The goal is a volume per atom of 21.94 Å³, within 0.01 Å³, for SiGe (I-4m2), and the setting we vary is the strain along [110] under uniaxial stress. All runs use MACE-MPA-0 in MACE 0.3.16. Only the settings 0, +1, +2 and +3 % are available for runs, so the search is limited to these.

Starting from 0 %, the result is 21.71 Å³. Our current value is too low. Physics points the way here: stretching a crystal usually gives it more volume. Following that, we moved to +2 % and obtained 21.86 Å³.

Drawing a straight line through the last two results puts the target near +3.1 %, so we run at +3 %, the closest setting available, and get 21.94 Å³. That is close enough to the target of 21.94 Å³, and no further runs are needed.